**A step-by-step screen of crystals of space group Fm-3m that contain fluorine for a wanted volume per atom**

Suppose we need a crystal with a volume per atom of 14.48 Å³, within 0.20 Å³, and we have 15 crystals of space group Fm-3m that contain fluorine to choose from. The volume per atom is calculated with PBEsol in GPAW, one candidate at a time.

The following table lists the candidates together with their mean atomic mass, which is already known.

| candidate | mean atomic mass (u) |
|---|---|
| SnF3 | 44 |
| KNa2CoF6 | 26 |
| K2GeF6 | 29 |
| Rb2NaInF6 | 42 |
| K2SnF6 | 35 |
| Na3TlF6 | 39 |
| K2GaAgF6 | 37 |
| KNa2VF6 | 25 |
| Na3InF6 | 30 |
| K2NaScF6 | 26 |
| KNa2IrF6 | 39 |
| Cs2NiF6 | 49 |
| K3GaF6 | 30 |
| Cs2NaCoF6 | 46 |
| Na6S2ClO8F | 21 |

For crystals of space group Fm-3m that contain fluorine, earlier results suggest that a higher mean atomic mass usually goes together with a larger volume per atom. This gives us a useful hint about which candidate to try next.

To get started, we calculate Cs2NiF6 and obtain 19.17 Å³. To bring the value down toward the target, we pick a crystal with a lower mean atomic mass, namely KNa2VF6 with 25 u. It yields 16.40 Å³. This is too high, so we next try a crystal with a lower mean atomic mass: Na6S2ClO8F, whose mean atomic mass is 21 u. It gives 14.21 Å³. At this point the search has come to an end without a match. Judging from the results so far and the rule that guided the search, the crystal we are looking for should have a mean atomic mass between 21 u and 25 u. However, none of the candidates we have not yet tried falls in that range, so there is nothing left to test. The closest result we obtained was that of Na6S2ClO8F, at 14.21 Å³, after three runs in total.